**Selecting among crystals that contain tellurium by band gap**

This section follows a search through 11 crystals that contain tellurium for a band gap of 1.2 eV, with a tolerance of 0.1 eV, where each candidate was calculated in turn with SCAN in GPAW. The geometries were taken from an earlier relaxation with HSE06. The candidates are listed below together with their mean atomic mass, known in advance.

\begin{tabular}{lrr}
\hline
candidate & structure & mean atomic mass (u) \\
\hline
Ga2TeSe2 & P1 & 85 \\
AlCuTe2 & I-42d & 86 \\
Li2SnTe3 & Imm2 & 86 \\
Li2SnTe3 & Cm & 86 \\
AlGaTeS2 & Pmm2 & 58 \\
AuIrTe2 & R-3m & 161 \\
AlGaTeS2 & P4\_3 & 58 \\
AlGaCu2Te4 & I-4 & 92 \\
GaCuTe2 & I-42d & 97 \\
AlGaCu2Te4 & Pc & 92 \\
CaCu2Te2 & P-3m1 & 84 \\
\hline
\end{tabular}

Earlier results for crystals that contain tellurium show that those with a higher mean atomic mass mostly have a smaller band gap, and this guided the choice of candidates.

The first calculation, for Li2SnTe3 (Cm), gives a band gap of 0.3 eV.

Since the result lies below the target, the next candidate has a lower mean atomic mass. It is AlGaTeS2 (Pmm2), at 58 u, and it gives 2.6 eV.

The two most recent results, joined by a straight line, point to a mean atomic mass near 75 u, and CaCu2Te2, with 84 u the closest of those left, gives 1.3 eV.

This crystal meets the target within the tolerance and ends the search.